# Tuning the uniaxial stress of Mg6ZnS7 (R-3m) by strain along [0001] under uniaxial stress

The question is which strain along [0001] under uniaxial stress gives Mg6ZnS7 (R-3m) a uniaxial stress of 1.92 GPa, within 0.20 GPa. It was answered by calculations with MACE-MPA-0 in MACE 0.3.16. Bear in mind that we can only look at -1.5, -0.75, +0.75 and +1.5 %, since those are the settings for which runs can be done here.

The first run, at +0.75 %, gives 0.93 GPa.

The value so far is too low. Since more stretching needs more tensile stress, the next setting to try is +1.5 %, which gives 1.86 GPa. The search is finished: the result lies within the tolerance, reached in two runs.